This report tracks a search for the strain along [0001] under uniaxial stress that brings the band gap of GaInO3 (R3c) to 1.545 eV within 0.020 eV, using PBEsol in the unnamed plane-wave code. At present, runs can be done only at 0, +1.5, +3 and +4.5 %.

Run 1 at +4.5 % gives 1.512 eV. Result of the first run: too low, at the end of the range of settings. The search therefore continues on the one remaining side, with +1.5 %, which gives 1.656 eV. The target lies between the results at +1.5 % and +4.5 %, so the next run is at +3 %, between them. It gives 1.591 eV. Outcome: no suitable setting. The results for the neighbours +3 % and +4.5 % enclose 1.545 eV, both outside the tolerance. +4.5 % is closest, giving 1.512 eV. The line through both results meets the target at roughly +3.9 %.